# Crystals that contain titanium with a chosen transverse speed of sound

Question: which of 11 crystals that contain titanium has a transverse speed of sound of 2.059 km/s, within 0.030 km/s? The transverse speed of sound is calculated with PET-OMat-S in UPET 0.3.1, one candidate at a time.

Below is the mean nearest-neighbour distance for each candidate, taken from earlier calculations.

```
candidate           mean nearest-neighbour distance (Å)
TiNi4Mo (F-43m)                                    2.49
TiPd3 (Cu3Au type)                                 2.77
ZrTi6CrC4 (P-6m2)                                  2.24
TiAlAg2 (P4/mmm)                                   2.81
TiAl2Ru3 (P-3m1)                                   2.61
TiAlCu6 (Pmm2)                                     2.56
TiVNiGe (Pmn2_1)                                   2.52
TiCo6W (P-6m2)                                     2.49
TiTa3P4 (Pm-3m)                                    2.52
TiCo8W3 (P3m1)                                     2.45
Hf2TiV2N5 (Immm)                                   2.13
```

For crystals that contain titanium, a larger mean nearest-neighbour distance mostly goes with a lower transverse speed of sound. We use this to pick the next candidate. Start with TiPd3. Result: 2.912 km/s. Since the result is too high, the next candidate has a larger mean nearest-neighbour distance. This is TiAlAg2, with 2.81 Å. Its result: 2.059 km/s. The tolerance is met, so this is the crystal we wanted.